Search over share of Sc replaced by In for a given mean nearest-neighbour distance of CuScO2 (R-3m)

This search determines the share of Sc replaced by In that gives CuScO2 (R-3m) a mean nearest-neighbour distance of 1.8869 Å within 0.0010 Å. Each run is an LDA calculation in CP2K 2026.2. Only the following settings can be computed: 0, 33.3, 66.7 and 100 %.

The search begins at 0 %, which gives 1.8779 Å. Starting from an extreme setting gave a value that is too low. That leaves settings on one side only, and the next run, with 33.3 %, gives 1.8870 Å. This meets the target within the tolerance. The search ends after two runs. Interpolated between the runs, the setting for exactly 1.8869 Å is about 32.9 %.